At which strain along the line at right angles to a shortest lattice vector under uniaxial stress does the mean nearest-neighbour distance of GaIn3Te2Se2 (single layer) reach 2.642 Å, to within 0.001 Å? Calculations with PET-OMAD-S in UPET 0.3.1 answer the question. The available runs cover -2, -1, 0, +1 and +2 % and nothing in between.

The first run, at 0 %, gives 2.634 Å. So far the result is too low, and stretching a crystal usually moves its atoms apart. That points the search toward +2 %, where the value becomes 2.642 Å. The value meets the target of 2.642 Å within the tolerance. The search is complete after two runs.